### A screen of crystals that contain tin for a chosen effective electron mass

This search looks among 11 crystals that contain tin for one whose effective electron mass equals 0.414 mₑ, within 0.020 mₑ. Candidates are calculated one after the other with LDA in VASP. The crystal structures used here were relaxed beforehand with PBE. Previous calculations have determined the band gap of each candidate. These values are collected in the table below.

```
candidate            band gap (eV)
Ba2Sn3PbO9 (P4/mmm)           0.59
Sr3Ti2SnO9 (P4/mmm)           1.71
SrCaSn2O6 (P4/mmm)            1.12
CsTlSnF6 (P3m1)               4.76
Sr2ZrSnO6 (C2/m)              3.74
SiGe4SnN8 (P1)                1.35
SrSn2PbO6 (P4/mmm)            0.95
K2SnPbCl6 (P4/mmm)            1.20
ZrTiSn2O6 (Pmm2)              1.50
SnO2 (Pbcn)                   0.96
SnSiO4 (P6_3)                 2.82
```

In earlier results for crystals that contain tin, the effective electron mass mostly rises with the band gap, so that a larger band gap goes with a larger effective electron mass. The candidates are chosen accordingly.

Starting with SiGe4SnN8, the calculated effective electron mass is 0.213 mₑ. The last result falls short of the target, so Sr3Ti2SnO9 is calculated next, with a larger band gap of 1.71 eV. It gives 0.608 mₑ. By a straight line through the two latest results, the target lies near a band gap of 1.53 eV. So next is ZrTiSn2O6, at 1.50 eV: 0.334 mₑ. With the results at hand and the rule that steered the search, a suitable crystal would have a band gap somewhere between 1.50 eV and 1.71 eV. Among the candidates not yet tried, none lies in that range, and the search is closed after three runs. For reference, the closest value found was 0.334 mₑ, obtained for ZrTiSn2O6.